Calculations with PET-OMAD-S in UPET, one candidate at a time, are used to find which of 13 crystals of the Cu3Au type has a longitudinal speed of sound of 4.639 km/s, allowing 0.100 km/s.

Previous calculations supply the starting point here, namely the mean nearest-neighbour distance of each candidate:

```
candidate  mean nearest-neighbour distance (Å)
Pd3Pb                                    2.856
CuPd3                                    2.693
TiZn3                                    2.725
MgAu3                                    2.874
NiW3                                     2.732
Rh3Ru                                    2.668
HfAl3                                    2.868
Ir3Ru                                    2.696
HfIr3                                    2.773
LiPt3                                    2.704
Cu3Pd                                    2.584
CuAu3                                    2.807
AlAg3                                    2.841
```

Earlier results for crystals of the Cu3Au type offer a useful guide: among them, a larger mean nearest-neighbour distance mostly goes with a lower longitudinal speed of sound. That pattern shapes the choice of which candidate to try. The search starts with CuAu3, which gives 3.414 km/s. The value lies below the target. A smaller mean nearest-neighbour distance is needed, and CuPd3, with 2.693 Å, gives 4.608 km/s. This result is close enough to the target of 4.639 km/s, which makes this crystal the one sought.